Finding the strain along [0001] under uniaxial stress that gives Ti2CN (R-3m) a chosen uniaxial stress

This search looks for the strain along [0001] under uniaxial stress at which the uniaxial stress of Ti2CN (R-3m) equals 5.98 GPa, to within 0.60 GPa. All runs are done with PET-MAD-S 1.6 in UPET 0.3.1. Only -1.6, -0.8, +0.8 and +1.6 % are possible as settings for the runs.

Starting at -1.6 %, the calculation gives -5.88 GPa. So far the result is too low. It is known that more stretching needs more tensile stress. This points to +0.8 % as the next setting, which gives 2.94 GPa. A linear estimate from the last two runs points to about +1.63 %. The closest setting on offer is +1.6 %. It gives 5.95 GPa. That meets the target within the tolerance, so the search finishes with three runs.